Sought is the strain along [11-20] under uniaxial stress at which WMoS4 (R3m) has a volume per atom of 17.53 Å³, within 0.01 Å³. Calculations with SevenNet-l3i5+D3(BJ) in SevenNet are used. Only 0, +1, +2 and +3 % are supported as settings for new runs.

The first run, at +2 %, gives 17.46 Å³. It is known that stretching a crystal usually gives it more volume. With the current value too low, +3 % was therefore chosen next, and 17.53 Å³ was obtained. This result lies within the tolerance of the target value, so no further runs were made.